Here the question is at what strain along [111] under uniaxial stress the volume per atom of MnAlCoSi (F-43m) comes to 11.28 Å³ within 0.01 Å³, and it is answered by PBE calculations run in the unnamed code. Runs are restricted to -0.75, 0, +0.75 and +1.5 %.

The first run, at 0 %, gives 11.20 Å³.

Given that stretching a crystal usually gives it more volume, and that the value so far is too low, the next setting is +0.75 %. It gives 11.24 Å³.

Next, +1.5 % is chosen as the available setting nearest to +1.50 %, where a straight line through the last two results meets the target. It gives 11.28 Å³.

This lies within the tolerance, so the search ends here.